### Finding the strain along [11-20] under uniaxial stress at which Co4Si3Ge (R3) has the wanted density

The question for Co4Si3Ge (R3) is at which strain along [11-20] under uniaxial stress its density reaches 7.13 g/cm³, within 0.01 g/cm³. We answer it with PBE calculations in GPAW. The calculations can be done at -1, 0, +1 and +2 % and at no other settings.

The first run, at 0 %, gives 7.20 g/cm³. Our current value was too high. Physics helps here: stretching a crystal usually lowers its density. That fixes the side of the next setting, +2 %, and the run there gave 7.13 g/cm³. The value is within the tolerance, and we stopped the search at this point, after two runs in total.